The question is which strain along [0001] under uniaxial stress gives TaMo2N3 (P-6m2) a density of 11.326 g/cm³, to within 0.010 g/cm³. I answered it with PBEsol calculations in the unnamed plane-wave code. Runs are only available at -2, -1, 0, +1 and +2 %.

Starting at +2 %: 11.306 g/cm³. Stretching a crystal usually lowers its density. With the current value too low, that points to 0 %, and the run there gives 11.415 g/cm³. With the target between the runs at 0 % and +2 %, the next run is at +1 %, giving 11.361 g/cm³. Neither +1 % nor +2 % gets within the tolerance of the target, although 11.326 g/cm³ lies between their results and no setting exists between them. +2 % is closest with 11.306 g/cm³, and interpolating between the two gives about +1.6 %.

The runs described above, in order:

| strain (%) | density (g/cm³) |
|---|---|
| 2 | 11.306 |
| 0 | 11.415 |
| 1 | 11.361 |